The question is which share of Al replaced by In brings the transverse speed of sound of AlCuO2 (R-3m) to 3.105 km/s within 0.100 km/s. I calculate this with PBEsol in VASP. The available settings are 0, 33.3, 66.7 and 100 %, and I have no runs between them.

I start at 0 %, which gives 4.014 km/s. At the extreme setting used first, the computed value is too high. The remaining settings lie on a single side, and 33.3 % is taken next. It gives 3.375 km/s. That moved in the right direction but fell short, so the next run is at 66.7 %, further on, with 2.852 km/s. None of the available settings gives a result within the tolerance. The target of 3.105 km/s sits between the values for 33.3 % and 66.7 %, which are neighbours. Of the two, 66.7 % is closer, at 2.852 km/s. Drawing a straight line between them, I estimate the target at about 51 %.